For HfGeO4 (Cmmm), we look for the biaxial strain in the (001) plane that gives a mean nearest-neighbour distance of 1.975 Å within 0.002 Å. Each run is a calculation with MACE-MPA-0 in MACE 0.3.16. Calculations can be carried out only at the following settings: 0, +1, +2 and +3 %.

A first calculation is made at 0 %. The result is 1.952 Å.

It is known that stretching a crystal usually moves its atoms apart. With the present value too low, the search therefore continues with +1 %, and the result is 1.963 Å.

A linear estimate from the last two runs places the target near +2.1 %. We therefore run at +2 %, the closest setting available, and obtain 1.974 Å.

This result lies within the tolerance of the target, and the search ends here.

The runs described in this section are listed below in chronological order.

| strain (%) | mean nearest-neighbour distance (Å) |
|---|---|
| 0 | 1.952 |
| 1 | 1.963 |
| 2 | 1.974 |